### Search over biaxial strain in the (100) plane for a target strain normal to the plane of Ge2Sb2Te3Se2 (Cm)

Calculations with PBEsol in GPAW were used to find at which biaxial strain in the (100) plane the strain normal to the plane of Ge2Sb2Te3Se2 (Cm) came to -0.307 %, within 0.040 %. Runs were possible only at -1.5, -0.75, +0.75 and +1.5 %.

The first calculation was done at -1.5 % and gave 0.454 %.
The last value was too high. The next setting, -0.75 %, was taken from the side indicated by the fact that a crystal that is stretched in a plane usually gets thinner across it, and the run gave 0.219 %.
The straight line through the two latest points met the target at about +0.93 %. At +0.75 %, the nearest available setting, the result was -0.203 %.
The direction was right, but the target was not yet reached, so +1.5 % came next and gave -0.396 %.
No setting met the target. The target of -0.307 % lay between the results for the neighbouring settings +0.75 % and +1.5 %, but neither result was within the tolerance. The closest was +1.5 %, with -0.396 %. A straight line between the two results reaches the target at about +1.15 %.